We searched 13 crystals of four elements for a transverse speed of sound of 1.47 km/s within 0.10 km/s, calculating one candidate at a time with PET-OMat-S in UPET 0.3.1. Listed below is the mean atomic mass of each candidate, already known:

| candidate | structure | mean atomic mass (u) |
|---|---|---|
| ScAl2Ga2N5 | C2/m | 30.8 |
| Ga2InSbAs2 | P3m1 | 87.6 |
| Hf3Nb2Mo3N8 | Pm | 70.1 |
| CoNi2Cu4Ir | Pc | 77.8 |
| TaNi6Si3Ge3 | P-6m2 | 64.3 |
| LaAlAu3Si | P2/m | 130.8 |
| LiLaSb2O7 | I-4m2 | 45.6 |
| CdHgTeSe | Pmm2 | 129.9 |
| Ge2SnTe2Se | Cm | 99.7 |
| FeNiPdRh | Pmmm | 81.0 |
| Mg2SiGeN4 | P2_1 | 25.7 |
| Ba2MgTeO6 | Fm-3m | 52.3 |
| Hg8Te3Se4S | P3m1 | 146.0 |

Following earlier results for crystals of four elements, in which a higher mean atomic mass mostly came with a lower transverse speed of sound, the choice is made accordingly.

First up is LiLaSb2O7: 2.96 km/s. Above the target, hence Ga2InSbAs2 next, whose mean atomic mass of 87.6 u is higher. Result: 2.20 km/s. By a straight line through the last two results, the target lies at a mean atomic mass of about 127.9 u. The closest remaining crystal, CdHgTeSe (129.9 u), gives 1.45 km/s. The result is within tolerance, so this is the crystal sought, and the search ends after three runs.